This section seeks the biaxial strain in the (0001) plane at which Si3Ge (R3m) attains a density of 2.851 g/cm³, to within 0.010 g/cm³, using PBE as implemented in GPAW 26.7.0. Calculations are available only at 0, +1.5, +3 and +4.5 %, so the answer can be given only in terms of these settings.

The search begins at 0 %, where the calculation yields 3.061 g/cm³. The present value is too high. Given that stretching a crystal usually lowers its density, the appropriate step is towards +3 %, and the run at that setting returned 2.916 g/cm³.

A straight line through the last two runs reaches the target at about +4.3 %. The nearest available setting is +4.5 %, which gives 2.847 g/cm³. At +4.5 %, the calculation gives 2.847 g/cm³, which is close enough to 2.851 g/cm³, and the search therefore stops after three runs.